The question to be answered is at which biaxial strain in the (110) plane the band gap of Sr2TiSnO6 (P4/m) reaches 2.337 eV, within 0.010 eV. It is answered by calculations with rev-vdW-DF2 in CP2K. Before the values were computed, the structures were relaxed with PBE. It is assumed that runs are possible at -2.25, -1.5, -0.75 and 0 % and at no other settings.

The search is begun at 0 %, where 2.261 eV is found.

The first run was made at the extreme setting, and the value obtained is too low. Only settings on one side remain, so -1.5 % is taken next. It gives 2.413 eV.

A straight-line estimate from the last two runs gives approximately -0.75 %. The nearest possible setting, -0.75 %, is taken, and a value of 2.338 eV results.

The required value, 2.337 eV, is reproduced within the tolerance, and the search is concluded.